# Finding a crystal with a wanted longitudinal speed of sound among crystals that contain lithium

Using PET-OMat-S in UPET 0.3.1, we will calculate the longitudinal speed of sound of 12 crystals that contain lithium one by one until we find one at 5.48 km/s, allowing a deviation of 0.10 km/s. Earlier calculations give the mean nearest-neighbour distance of each candidate, listed in the table below.

```
candidate   structure  mean nearest-neighbour distance (Å)
Li4SiGeS6          P1                                2.237
Li2CuWMoO8         P1                                1.888
LiY2MgNi         Cmmm                                2.795
Li2FeO3        Cmc2_1                                1.855
LiBeAs         P4/nmm                                2.435
KLi6Sc           R-3m                                3.003
NaLiNbO2           Cm                                2.118
Li2VS2          P-4m2                                2.424
Li2TaNbO6         R-3                                1.998
Li6Sb2SeS5         P1                                2.488
LiScCo4Se8      F-43m                                2.427
Li2VMn3O8        C2/m                                1.930
```

Among crystals that contain lithium, those with a larger mean nearest-neighbour distance have mostly shown a lower longitudinal speed of sound in earlier results. That rule guides the choice here.

First on the list is Li2VMn3O8, which gives a longitudinal speed of sound of 6.81 km/s.

Because the result is too high, we choose Li2VS2, whose mean nearest-neighbour distance of 2.424 Å is larger. Its result is 4.87 km/s.

A straight line through the last two results puts the target at a mean nearest-neighbour distance of about 2.269 Å. Among the crystals left, Li4SiGeS6 comes nearest (2.237 Å), and it gives 5.08 km/s.

This is too low, so a crystal with a smaller mean nearest-neighbour distance is taken next: NaLiNbO2, with 2.118 Å. It gives 5.47 km/s.

That value is close enough to the target of 5.48 km/s, and this crystal is the one the search was after. It took four runs.